Search over strain along [001] under uniaxial stress for a set density in BaTiO3 (cubic perovskite)

Target: a density of 5.801 g/cm³ for BaTiO3 (cubic perovskite), within 0.008 g/cm³. The setting varied is strain along [001] under uniaxial stress, and each run uses PBE in CP2K 2026.2. No settings other than 0, +1.5, +3 and +4.5 % are available for calculation.

Starting at 0 % gives 5.870 g/cm³. Current value: too high. As stretching a crystal usually lowers its density, the search turns to +1.5 %, which returns 5.828 g/cm³. The straight line through the two most recent runs meets the target at about +2.5 %. At +3 %, the nearest setting, the result is 5.786 g/cm³. The search ends without a match. The target of 5.801 g/cm³ falls between the results for neighbouring settings +1.5 % and +3 %, yet both miss the tolerance. +3 % comes closest, with 5.786 g/cm³, and linear interpolation puts the target near +2.5 %.